Which of 13 crystals that contain tungsten has a density of 5.839 g/cm³, within 0.400 g/cm³? To find out, we calculate the density with PBEsol in VASP 6.6.1 for one candidate after another. The table below gives the mean atomic mass of every candidate, which is known beforehand.

| candidate | structure | mean atomic mass (u) |
|---|---|---|
| TaW2MoC4 | Amm2 | 87 |
| WPb2O5 | C2/m | 85 |
| Ti4Ni2WMoSi8 | Cm | 51 |
| VW2CN2 | Cm | 76 |
| HfTa2WSi4 | Pm | 105 |
| NiPt2W | P4/mmm | 158 |
| CrWMo2O12 | P4 | 39 |
| VWSi2Ge2 | P4/mmm | 73 |
| MgWH2O5 | P-1 | 32 |
| BaW6O18 | P6mm | 61 |
| HfW7N8 | Cmmm | 99 |
| Li2W3O9 | P-3m1 | 51 |
| NiWMo | P3m1 | 113 |

We rely on a trend seen in earlier results for crystals that contain tungsten. Those with a higher mean atomic mass mostly have a higher density. For the first candidate, VW2CN2, the density comes out as 13.171 g/cm³. The value is too high, which points to a lower mean atomic mass. The next choice, MgWH2O5 at 32 u, yields 4.535 g/cm³. The last two results, joined by a straight line, suggest a mean atomic mass of about 39 u. Among those left, CrWMo2O12 (39 u) is closest. The result is 4.888 g/cm³. The value lies below the target. The next candidate, Ti4Ni2WMoSi8, has a higher mean atomic mass of 51 u and yields 6.072 g/cm³. So this is the crystal that was looked for, and no further candidates need to be checked.